At which biaxial strain in the (11-20) plane does the minimum optical phonon frequency of AlN (wurtzite) reach 235.6 cm⁻¹, within 0.4 cm⁻¹? Calculations with PBE+D3 in SIESTA can answer this. Runs were possible at a fixed set of settings only. These were 0, +0.8, +1.6 and +2.4 %.

A first calculation at 0 % gives 238.0 cm⁻¹. The search began at an extreme setting. The result came out too high. Only settings on one side can bring it down, so +1.6 % is next. The new value is 231.8 cm⁻¹. Fitting a straight line to the last two runs gives about +0.62 %. So the next run is at +0.8 %. It gives 235.7 cm⁻¹. The value is within the tolerance. No further runs are needed.